Sought is the one among 13 crystals that contain bismuth whose band gap equals 0.7 eV within 0.1 eV. Each candidate is calculated in turn with r2SCAN+rVV10 using VASP 6.6.1.

Listed below is the formation energy for each candidate, as found in earlier calculations.

| candidate | formation energy (eV/atom) |
|---|---|
| GeBiSb3Se7 (P3m1) | -0.2893 |
| BiTeCl (P6_3mc) | -0.7046 |
| GeBi4Te7 (P-3m1) | -0.2241 |
| LaAl2BiO6 (P-3m1) | -2.7917 |
| AlBiSb2 (P-4m2) | 0.1214 |
| SnBiBr (P3m1) | -0.2192 |
| Ga3GeBiTe7 (P3m1) | -0.1813 |
| Mg3Bi2S2Cl8 (C2/m) | -1.4177 |
| In2BiSb (P4mm) | -0.0266 |
| TaSn2BiO6 (Pmm2) | -1.8243 |
| Ge2BiSbS5 (P3m1) | -0.3141 |
| BiO2 (fluorite) | -1.0720 |
| Hg3Bi2S2Cl8 (C2/m) | -0.9290 |

Since earlier results for crystals that contain bismuth show a smaller band gap mostly where the formation energy is higher, the candidates are chosen with this in mind. First comes SnBiBr, whose band gap comes out as 0.0 eV. Too low. Moving to a lower formation energy, the next choice is BiTeCl (-0.7046 eV/atom), which yields 1.5 eV. A straight line through the last two results puts the target at a formation energy of about -0.4457 eV/atom. Of the candidates left, Ge2BiSbS5 comes nearest (-0.3141 eV/atom), and it gives 0.7 eV. With this crystal found, the search is complete after three runs.